Finding the biaxial strain in the (0001) plane at which WS2 (P6_3/mmc) reaches a wanted strain normal to the plane

Using the unnamed code with PBE+D3(BJ), we search for the biaxial strain in the (0001) plane at which the strain normal to the plane of WS2 (P6_3/mmc) equals −0.789 %, allowing 0.080 %. Runs can be performed at -2.4, -1.2, +1.2 and +2.4 %, but not at any intermediate setting.

The first calculation, at −2.4 %, yields 0.794 %.

The result so far is too high. Since a crystal that is stretched in a plane usually gets thinner across it, we move to −1.2 %, which gives 0.387 %.

Fitting a straight line to the last two runs gives about +2.3 %. Running at +2.4 %, the nearest setting, yields −0.744 %.

That result meets the target of −0.789 % within the tolerance, and we stop after three runs.